Finding a wanted Debye temperature among crystals of four elements

Among 9 crystals of four elements, we look for a Debye temperature of 772.1 K, with a tolerance of 10.0 K. The Debye temperature is calculated with PET-OMat-S in UPET, one crystal after another.

From earlier calculations, the candidates have the following volumes per atom.

| candidate | structure | volume per atom (Å³) |
|---|---|---|
| Zn2InCuS4 | I-42m | 20.94 |
| Ga2BAsP2 | I-4m2 | 18.29 |
| MgZn3Si4N8 | P1 | 10.64 |
| CdHgSeS | Ima2 | 28.42 |
| ZnCd2HgS4 | Pm | 24.76 |
| Al4CoNiRu2 | R-3m | 12.69 |
| TiVWC2 | R3m | 11.22 |
| Al4InAs2P3 | Cm | 22.83 |
| Al2InAsN2 | I-4m2 | 15.99 |

The choice is guided by a trend seen in earlier results for crystals of four elements: a larger volume per atom mostly means a lower Debye temperature. The first candidate is Ga2BAsP2, and its Debye temperature comes out as 443.8 K. That falls short. A crystal with a smaller volume per atom is next, namely MgZn3Si4N8 at 10.64 Å³, giving 771.6 K. The search ends here, since this crystal is the one sought.